Using PET-MAD-S 1.6 in UPET, we look for the biaxial strain in the (001) plane that brings the density of BaTiO3 (Amm2) to 6.068 g/cm³, within 0.020 g/cm³. Now, runs can be done at -2.4, -1.2, 0, +1.2 and +2.4 %, but not at any other setting.

We start at 0 %, which gives 5.951 g/cm³. The value so far is too low, and since stretching a crystal usually lowers its density, the next setting to try is -2.4 %, which gives 6.173 g/cm³.

A straight line through the last two runs reaches the target at about -1.3 %. The nearest setting we can use is -1.2 %, and it gives 6.062 g/cm³. That is within the tolerance of the target, so the search stops here.